### Finding the biaxial strain in the (001) plane that gives Zr2TiWSi4 (Pm) a set density

At which biaxial strain in the (001) plane does Zr2TiWSi4 (Pm) reach a density of 6.937 g/cm³, within 0.010 g/cm³? PBEsol calculations in VASP answer this. Only the settings 0, +0.75, +1.5 and +2.25 % are available for runs.

At +0.75 %: 6.915 g/cm³.

So far the value is too low, and stretching a crystal usually lowers its density. This points to 0 %, giving 6.969 g/cm³. The target 6.937 g/cm³ lies between the results for 0 % and +0.75 %, but neither is within the tolerance. Closest is +0.75 %, with 6.915 g/cm³. A straight line between the two reaches the target at about +0.44 %.